Our question is simple to state: what pressure brings the volume per atom of K4VBiCl12 (R-3m) to 22.933 Å³, to within 0.200 Å³? Calculations with r2SCAN in VASP will tell us. Runs are available at 0, 1.5, 3 and 6 GPa and at no other settings.

Starting at 0 GPa, the calculation returns 27.736 Å³. A value that is too high can be corrected with some basic physics: pressure lowers the volume per atom. So we move to 1.5 GPa. This gives 25.736 Å³. A linear estimate from the last two runs points to about 3.6 GPa. The nearest setting available is 3 GPa, and there the result is 24.536 Å³. The straight line through our last two points crosses the target near 5.0 GPa. Running at 6 GPa, the closest setting, gives 22.796 Å³. That result is close enough to 22.933 Å³, and we can stop.